We calculate the density of 13 crystals of space group P1 one by one with PBE in CP2K 2026.2 until one reaches 3.3 g/cm³ within 0.2 g/cm³. The mean atomic mass of each candidate is already known and appears in the following table.

| candidate | mean atomic mass (u) |
|---|---|
| Ge2SnS5O | 48.9 |
| Ge2SnS4O2 | 47.1 |
| CaAlGa3O7 | 32.4 |
| Zr3HfSe8 | 90.3 |
| CsRbSb4S8 | 68.7 |
| NaLi7HfO6 | 23.1 |
| Si3GeP4SeO | 37.6 |
| Al3Ga2InSb6 | 88.8 |
| YScSiGeO7 | 31.5 |
| SnPbTeSe | 133.1 |
| PtPb3P2 | 146.4 |
| TaNbP2 | 84.0 |
| NiRuSiGe | 65.1 |

Earlier results for crystals of space group P1 show that those with a higher mean atomic mass mostly have a higher density. This guides the choice of candidates.

The first candidate is Zr3HfSe8, and its density comes out as 6.2 g/cm³. Since the result is too high, the next candidate has a lower mean atomic mass. We choose Si3GeP4SeO (37.6 u) and obtain 3.0 g/cm³. Drawing a straight line through the two latest results, we expect the target at a mean atomic mass of about 42.5 u. We take Ge2SnS4O2, at 47.1 u the closest left, and obtain 3.4 g/cm³. The result matches the target within the tolerance, which identifies this crystal as the one sought.